There are 10 crystals that contain niobium to choose from. We want a shear modulus of 109 GPa, with a tolerance of 3 GPa. UPET 0.3.1 computes one candidate at a time with PET-OMat-S. Each candidate's volume per atom was calculated before. The values are listed here.

```
candidate,volume per atom (Å³)
Ti3NbSi2Ge2 (Pmmm),15.804
Ta2Nb3CN4 (I4/mmm),11.096
TaNbRhRu5 (Pmm2),14.802
NbMo (Cmm2),16.958
TaNb2VN4 (P-6m2),10.490
HfNb3Mo2C3 (P3m1),13.983
NbCo2Ag (Pm-3m),14.238
TaNbMo2 (Imm2),16.921
ZrNb3C2N2 (P3m1),11.448
TiTa2NbCo8 (P3m1),12.529
```

For crystals that contain niobium, volumes per atom and shear moduli mostly move in opposite directions in earlier results. So a larger volume per atom points to a lower shear modulus. The choice follows this rule. First candidate: NbCo2Ag, with a shear modulus of 50 GPa. The result lies below the target. So we move to a smaller volume per atom. ZrNb3C2N2, with 11.448 Å³, gives 134 GPa. The linear estimate from the last two results is a volume per atom of about 12.278 Å³. The closest remaining candidate is TiTa2NbCo8, with 12.529 Å³. Its result is 94 GPa. Result: no crystal found. According to the rule that guided the search, the volume per atom should fall between 11.448 Å³ and 12.529 Å³. The untried candidates all lie outside this range. The nearest value came from TiTa2NbCo8, with 94 GPa. In total, three runs were made.